Goal: a maximum zone-centre phonon frequency without LO shift of 594.07 cm⁻¹, within 20.00 cm⁻¹, among 10 crystals of space group R3m. One candidate per run, calculated with LDA in CP2K.

Each candidate's bulk modulus, as obtained in earlier calculations, is given here.

```
candidate    bulk modulus (GPa)
MgHgS2                     60.9
AlGaPN                    114.5
GaSe                       31.4
BN                        139.9
Bi2Sb2Te3S3                44.0
ScInGeTe4                  39.8
AlInBiAs                   52.5
Al2SeS                     33.8
ZnCdTe2                    49.2
ScGeBiTe4                  43.6
```

Earlier results for crystals of space group R3m indicate that those with a higher bulk modulus mostly have a higher maximum zone-centre phonon frequency without LO shift, and the search uses this.

Run 1: ScGeBiTe4, giving 235.82 cm⁻¹.

To raise the result, MgHgS2 is tried, with a higher bulk modulus of 60.9 GPa. It gives 341.64 cm⁻¹.

The last two results give a linear estimate of about 102.2 GPa for the bulk modulus, so AlGaPN, at 114.5 GPa, is next. It gives 675.16 cm⁻¹.

The search ended without a match. Based on the results so far and the search rule, the wanted crystal should have a bulk modulus between 60.9 GPa and 114.5 GPa, but no untried candidate falls in that range. The closest result was that of AlGaPN, at 675.16 cm⁻¹.